Candidates from films with (10-10) faces with a target surface energy

The aim is to find, among 10 films with (10-10) faces, one with a surface energy of 0.8 J/m², within 0.1 J/m². Candidates are calculated one by one with PET-OMat-S in UPET. Candidates and their mean nearest-neighbour distance, from prior calculations:

| candidate | crystal structure | film | mean nearest-neighbour distance (Å) |
|---|---|---|---|
| HfTiC2(10-10) | R-3m | 5.5 Å | 2.0455 |
| Cr2AlC(10-10) | P6_3/mmc | 4.9 Å | 2.1197 |
| Pd(10-10) | hcp | 7.1 Å | 2.6914 |
| MnCrSe2(10-10) | P-3m1 | 13.2 Å | 2.6237 |
| AlGa(10-10) | R-3m | 5.0 Å | 2.6493 |
| NiPdSi(10-10) | P-62m | 5.3 Å | 2.3364 |
| LaY(10-10) | R-3m | 5.3 Å | 3.3936 |
| CdTe(10-10) | wurtzite | 7.9 Å | 2.7962 |
| ZnNiSn2(10-10) | P-3m1 | 14.7 Å | 2.5635 |
| NiCuTe2(10-10) | P-3m1 | 3.6 Å | 2.6159 |

Among films with (10-10) faces, a larger mean nearest-neighbour distance mostly goes with a lower surface energy, according to earlier results. The search uses this.

The search starts with HfTiC2(10-10), which gives 3.5 J/m².

Since the value is above the target, a candidate with a larger mean nearest-neighbour distance follows: CdTe(10-10), at 2.7962 Å. Result: 0.2 J/m².

A linear estimate from the last two results gives a mean nearest-neighbour distance of about 2.6597 Å. The closest remaining candidate is AlGa(10-10) (2.6493 Å), which yields 0.6 J/m².

Linear estimate: mean nearest-neighbour distance about 2.5759 Å. Nearest remaining candidate: ZnNiSn2(10-10), at 2.5635 Å. Result: 0.7 J/m².

It matches the target of 0.8 J/m². Search complete after four runs.